Among 13 crystals of three elements, which has a mean nearest-neighbour distance of 2.42 Å, within 0.04 Å? We calculate the mean nearest-neighbour distance for one candidate after another with PBEsol in SIESTA. The mean atomic mass is already known for each candidate:

```
candidate	mean atomic mass (u)
CaAuBi (half-Heusler)	149
TiVC2 (Pmmm)	31
NaSbSe2 (R-3m)	76
Al5As3P2 (R3m)	42
InCuSe2 (I-42d)	84
PtSO (Cmmm)	81
In7Au4Sn (P-43m)	143
Zr3HfSi4 (Pmm2)	71
LiGaTe2 (P-4m2)	83
GeSn2Te3 (P-3m1)	115
AgGaS2 (P3m1)	60
MgZnO2 (Pm)	30
Cu2SeS (P3m1)	60
```

For crystals of three elements, earlier results indicate that the mean nearest-neighbour distance is mostly larger where the mean atomic mass is higher. The choice of candidates follows this trend.

For GeSn2Te3, the first candidate, the calculation gives 3.08 Å.

The result exceeds the target. We therefore choose Al5As3P2, whose mean atomic mass is lower (42 u), and obtain 2.41 Å.

Al5As3P2 meets the target with 2.41 Å. The search took two runs.